# Control of the biaxial strain in the (100) plane to set the mean nearest-neighbour distance of Co4Pd (I4/mmm)

For Co4Pd (I4/mmm), the biaxial strain in the (100) plane required for a mean nearest-neighbour distance of 2.489 Å within 0.002 Å is located by successive MEAM runs in LAMMPS 22 Jul 2025. Calculations are available only at the following settings: -1.5, -0.75, 0, +0.75 and +1.5 %.

The first run, at +1.5 %, gives 2.534 Å. It is known that stretching a crystal usually moves its atoms apart. As the value so far is too high, the search moves to 0 %, which gives 2.517 Å. The target is not yet reached, though the direction is correct. At -0.75 % the result is 2.502 Å. The linear estimate is -1.40 %. The nearest setting, -1.5 %, is calculated next and gives 2.488 Å. This lies within the tolerance, and the search ends.